**On the elastic constant C13 of crystals of space group P6_3/mmc and the search for a target value**

A crystal with an elastic constant C13 of 32.9 GPa within 2.0 GPa is sought among 11 crystals of space group P6_3/mmc. The calculations, performed one candidate at a time, employ LDA in SIESTA.

Earlier calculations provide the formation energy for every candidate, as summarised in the following table.

```
candidate	formation energy (eV/atom)
CdSe	-0.4536
BaInP	-0.6223
ScInSe3	-1.0088
LiYO2	-3.2190
WMoN2	-0.9242
NaTaO2	-2.6861
Na3P	-0.4028
NaAuSe	-0.4748
InTe	-0.1691
Na3Sb	-0.4837
WTe2	0.0013
```

Within crystals of space group P6_3/mmc, a higher formation energy has mostly been found together with a lower elastic constant C13 in previous results, and this observation informs which candidate is examined next.

1. Calculation of the elastic constant C13 of NaTaO2, the first candidate, gives 69.1 GPa.
2. The result being too high, the search proceeds to ScInSe3, whose formation energy of −1.0088 eV/atom is higher. It returns 32.8 GPa.

Its result meets the target of 32.9 GPa, so this is the crystal that was looked for.